Among 13 crystals of three elements, a crystal is sought whose volume per atom equals 21.1 Å³ to within 0.5 Å³. Candidates are calculated one after the other with r2SCAN+D3(BJ) in the unnamed plane-wave code. Prior to the search, the mean atomic mass of each candidate is known. These values are given below.

```
candidate          mean atomic mass (u)
BiAsTe3 (C2/m)                    133.3
Ga2AsP (P-4m2)                     61.3
SiGeO4 (I4_1/a)                    27.5
Au5HCl4 (I4/mmm)                  112.8
W2Se3S (P-3m1)                    106.1
YIO (P4/nmm)                       77.3
Na7LiSe4 (P-43m)                   40.3
Al2AsP (R3m)                       40.0
Ga3InSe4 (P2_1/m)                  80.0
Zn3CdO4 (Amm2)                     46.6
Zr3Se2S4 (C2/m)                    62.2
Ga2Se3S2 (Cm)                      62.9
Zr3Hf2S10 (C2/m)                   63.4
```

Among crystals of three elements, a higher mean atomic mass has mostly gone with a larger volume per atom in earlier results, and the search makes use of this. The first crystal calculated is BiAsTe3, with the result 32.0 Å³. With the value too high, Zr3Hf2S10 is chosen next for its lower mean atomic mass of 63.4 u. Its result is 22.6 Å³. A straight line through the last two results puts the target at a mean atomic mass of about 52.2 u. Of the remaining candidates, Zn3CdO4 comes nearest (46.6 u), and it gives 13.3 Å³. A straight line through the last two results puts the target at a mean atomic mass of about 60.7 u. Of those left, Ga2AsP comes nearest (61.3 u), and it gives 21.2 Å³. The result matches the target of 21.1 Å³, so this is the crystal that was looked for.